For GaP (zinc blende), the biaxial strain in the (001) plane giving a density of 4.112 g/cm³, with a tolerance of 0.005 g/cm³, was searched for. The calculations were carried out at the PET-OMat-S+D3(BJ) level using UPET. Only the settings -0.75, 0, +0.75 and +1.5 % can be used for the runs.

Initially, 0 % was used, and 4.144 g/cm³ was obtained. So far the result is too high. It is known that stretching a crystal usually lowers its density. Accordingly, +0.75 % is chosen as the next setting, and 4.112 g/cm³ is obtained. The value of 4.112 g/cm³ at +0.75 % satisfies the target. The search was ended after two runs.